### Finding among crystals of space group P3m1 a crystal with a given minimum direct gap

To find which of 10 crystals of space group P3m1 reaches a minimum direct gap of 1.6 eV within 0.2 eV, the candidates are calculated in turn with HSE06@PBE in GPAW 26.7.0. The calculations start from structures that were relaxed earlier with r2SCAN. The search is guided by the mean atomic mass, which is known for each candidate and listed here.

```
candidate   mean atomic mass (u)
La2LuY3O9                  57.57
NaAgF2                     42.21
MgBeHgS3                   55.01
NaAgCl2                    50.44
BeSiN2                     16.28
BeCd5Se3S3                 75.35
Ga5InN6                    45.62
Cd5PbSe3S3                 91.86
NaAgBr2                    72.67
Si5GeC6                    23.76
```

Earlier results for crystals of space group P3m1 show that those with a higher mean atomic mass mostly have a smaller minimum direct gap. The next candidate is chosen with this in mind. The search begins with Si5GeC6, which gives 4.1 eV. Since the value is too high, a candidate with a higher mean atomic mass is chosen next. This is La2LuY3O9, whose mean atomic mass is 57.57 u, and its result is 5.8 eV. The result for La2LuY3O9 moved away from the target, against the rule of thumb, so the mean atomic mass is not all that decides the outcome. The search continues. To bring the value down, the next candidate should have a higher mean atomic mass. The choice is Cd5PbSe3S3, at 91.86 u, which gives 1.7 eV. This value matches 1.6 eV within the tolerance, so this crystal is the one that was looked for.